To find the biaxial strain in the (0001) plane for which the minimum direct gap of ZnCd5S6 (R3) is 1.219 eV (within 0.004 eV), I ran a series of PBE+D3(BJ) calculations in CP2K. The structures used here are those obtained from an earlier relaxation with PBEsol. Only -3, -2, -1 and 0 % can be used as settings.

I started at -2 %, which gives 1.260 eV.

This is above the target, and a single run does not show which way to go, so I made a second run at -3 %. It gives 1.219 eV. This is within the tolerance of the target, so I stopped the search here.